Finding the biaxial strain in the (010) plane that gives NaLi2Bi3S6 (C2/m) the wanted density

Let's find which biaxial strain in the (010) plane brings the density of NaLi2Bi3S6 (C2/m) to 5.397 g/cm³, within 0.020 g/cm³. The calculations use PBE+D4 in CP2K. The set of possible runs is limited to -1.5, 0, +1.5 and +3 %.

So first we try +1.5 %. That gives 5.282 g/cm³. The value so far is too low. We know that stretching a crystal usually lowers its density, so the next setting should lie on the side that corrects this. That points to -1.5 %, which gives 5.514 g/cm³. If we draw a straight line through the last two runs, it reaches the target at about 0.0 %. The nearest setting we can use is 0 %, and that gives 5.398 g/cm³. This is close enough to the target of 5.397 g/cm³, and we can stop.